### Search over share of Zn replaced by Cd for a target mean nearest-neighbour distance of Zn3WN4 (Pmn2_1)

Runs with r2SCAN in VASP were carried out on Zn3WN4 (Pmn2_1) to find the share of Zn replaced by Cd that gives a mean nearest-neighbour distance of 1.990 Å, within 0.004 Å. The choice of setting is confined to 0, 16.7, 66.7, 83.3 and 100 %, as runs cannot be performed anywhere else.

A first run was made at 0 %, giving 1.932 Å. Since the first run, at an extreme setting, gave a value that was too low, the settings on one side only are left. The next run is made with 66.7 %, giving 1.991 Å.

As the target is reached within the tolerance, the search is stopped. Two runs were made in all. From interpolation between the runs, exactly 1.990 Å is estimated to occur at about 65.6 %.